This section searches 8 crystals of space group P2_13 for one whose volume per atom is 7.998 Å³, within 0.400 Å³. Each candidate is calculated separately with MACE-MPA-0 in MACE 0.3.16. For each candidate, the mean atomic mass is known in advance. The values are:

```
candidate,mean atomic mass (u)
PdBiSe,131.46
PdGe,89.53
NiSi,43.39
PdSbSe,102.38
GaHO2,25.68
CrGe,62.31
HfSO,75.52
PdAsSe,86.77
```

The choice was guided by a trend found in earlier results for crystals of space group P2_13: where the mean atomic mass is higher, the volume per atom is mostly larger as well. Starting with NiSi, the calculated value is 11.201 Å³. The result lies above the target, so GaHO2, whose mean atomic mass is lower at 25.68 u, is calculated next. It yields 7.745 Å³. This crystal is therefore the one sought.